Candidates: 11 crystals of space group P-3m1. The minimum direct gap of each is calculated in turn with PBEsol in GPAW until one reaches 1.98 eV within 0.10 eV. The crystal structures were relaxed beforehand with a different method, PBE.

Each candidate's mean atomic mass is available in advance, as listed:

| candidate | mean atomic mass (u) |
|---|---|
| ScGa2InO6 | 40 |
| AlInCu2S4 | 50 |
| Rb4AuRhC4 | 69 |
| AlInCu2Se4 | 73 |
| BaMg2Sb2 | 86 |
| AlGa3Cu4O8 | 39 |
| Zr2TiO6 | 36 |
| ZrHf2O6 | 60 |
| BaMg2As2 | 67 |
| AlInCu2O4 | 42 |
| Na2TiF6 | 23 |

Earlier results for crystals of space group P-3m1 show that a higher mean atomic mass mostly goes with a smaller minimum direct gap. This guides the choice among crystals of space group P-3m1.

1. Starting with AlInCu2O4, the calculated minimum direct gap is 1.11 eV.
2. The last value is too low. Moving to a lower mean atomic mass, the next candidate is Na2TiF6, with 23 u. It gives 4.79 eV.
3. By a linear estimate from the last two results, the target lies at a mean atomic mass near 38 u. AlGa3Cu4O8, at 39 u, is the closest remaining candidate and gives 1.54 eV.
4. From a straight line through the two latest results, the target corresponds to a mean atomic mass of about 37 u. The next candidate is Zr2TiO6, at 36 u, with a result of 2.00 eV.

This is the crystal sought, and the search ends.